## Search for a given minimum direct gap among crystals of two elements

The search looked for a minimum direct gap of 4.5 eV, within 0.2 eV, among 13 crystals of two elements. Each candidate was calculated in turn in SIESTA at the PBE level. All crystals were taken in structures that had already been relaxed with LDA. Below, the already known mean atomic mass is listed for every candidate.

| candidate | structure | mean atomic mass (u) |
|---|---|---|
| SiC | zinc blende | 20.0 |
| K3P | P6_3/mmc | 37.1 |
| K3Bi | P6_3/mmc | 81.6 |
| K3As | P6_3/mmc | 48.1 |
| Ta2O5 | Pmm2 | 63.1 |
| ZrO2 | P2_1/c | 41.1 |
| Nb2O5 | I4/mmm | 38.0 |
| SiO2 | P4_12_12 | 20.0 |
| ZnTe | zinc blende | 96.5 |
| RuSi | P2_13 | 64.6 |
| K3Sb | P6_3/mmc | 59.8 |
| SiC | P6_3mc | 20.0 |
| Si3Ge | P3m1 | 39.2 |

The search was guided by a trend seen earlier for crystals of two elements: where the mean atomic mass was higher, the minimum direct gap was mostly smaller. The calculation for ZrO2, the starting candidate, gave 3.7 eV. The value lay below the target, so K3P, with a lower mean atomic mass (37.1 u), followed. It gave 0.6 eV. The result for K3P moved away from the target, against the rule of thumb, so the mean atomic mass was not all that counted. Since the value fell short of the target, the next candidate was SiC (zinc blende), with a lower mean atomic mass of 20.0 u. Its result was 4.6 eV. The crystal therefore met the requirement, and the search stopped here.